### Finding the share of C replaced by F that gives HfC (rock salt) a chosen lattice parameter a

The task is to find the share of C replaced by F at which the lattice parameter a of HfC (rock salt) reaches 4.6519 Å, within 0.0005 Å. We answer this with HSE06 calculations in the unnamed code. Only the settings 0, 3.7, 6.25 and 12.5 % can be used for runs.

The first run, at 6.25 %, gives 4.6494 Å. The value is too low. With only one run we cannot tell the direction, so we try 12.5 % next and get 4.6516 Å. The result is within the tolerance, which ends the search.